The question is which biaxial strain in the (010) plane brings the mean nearest-neighbour distance of SiSn3O8 (Pmmm) to 1.953 Å, within 0.002 Å. It is answered with PET-OMat-S in UPET. The data set covers -2, -1, 0, +1 and +2 % and no other settings.

The search begins at 0 %, with a result of 1.970 Å.
The last value was too high. It is known that stretching a crystal usually moves its atoms apart. The next run therefore uses −2 %, and the result is 1.954 Å.
That is within the tolerance. In total the search took two runs.